Choosing biaxial strain in the (001) plane to set the mean nearest-neighbour distance of Ti2SiGeO8 (Immm)

Question: what biaxial strain in the (001) plane gives Ti2SiGeO8 (Immm) a mean nearest-neighbour distance of 1.870 Å, within 0.001 Å? The runs below use rigid-ion Morse as implemented in LAMMPS. I can run calculations only at the following settings: 0, +0.5, +1 and +1.5 %.

At +1 %, the result is 1.882 Å.
Result so far: too high. It is known that stretching a crystal usually moves its atoms apart, which points to 0 %. That run gives 1.868 Å.
The results at 0 % and +1 % bracket the target. I try +0.5 % in between and get 1.875 Å.
I stop here without a hit. The target, 1.870 Å, falls between the results for the adjacent settings 0 % and +0.5 %, and neither result is close enough. I record 0 % as the closest, with 1.868 Å, and a linear estimate of about +0.14 % for the point where 1.870 Å would be reached.